We look for the biaxial strain in the (001) plane that gives Nb3CN2 (C2/m) a mean nearest-neighbour distance of 2.1546 Å, to within 0.0008 Å, using PET-OMAD-S in UPET 0.3.1. The only settings we can calculate are -2.25, -1.5, -0.75 and 0 %.

We start at 0 % and get 2.1714 Å. The current value is too high. Because stretching a crystal usually moves its atoms apart, the search continues with -0.75 % and gets 2.1668 Å. From the last two runs a straight line gives roughly -2.74 %. We take -2.25 % as the nearest setting. Result: 2.1545 Å. The result falls within the tolerance, and the search ends.